We calculate the band gap of 9 crystals that contain osmium with G0W0@PBE in VASP, one candidate at a time, until one comes within 0.1 eV of 3.9 eV. We started from structures that had been relaxed with PBEsol. Each candidate's mean atomic mass is available from the outset and is listed below.

| candidate | mean atomic mass (u) |
|---|---|
| Mg2OsH6 (Fm-3m) | 27.21 |
| Sr2OsH6 (Fm-3m) | 41.28 |
| TiOsTe (half-Heusler) | 121.90 |
| Ca2OsH6 (Fm-3m) | 30.71 |
| OsAs2 (Pnnm) | 113.36 |
| OsSnSe (Pmn2_1) | 129.30 |
| OsSnS (Pmn2_1) | 113.67 |
| OsSnTe (Pmn2_1) | 145.51 |
| OsSi (P2_13) | 109.16 |

For crystals that contain osmium, earlier calculations suggest that as mean atomic mass rises, band gap tends to fall. The choice of the next candidate follows this trend.

Our first calculation is for Mg2OsH6, with a result of 4.7 eV. Too high, so we pick a candidate with a higher mean atomic mass. Sr2OsH6 has 41.28 u and gives 3.9 eV. This crystal meets the target within the tolerance. The search took two runs in total.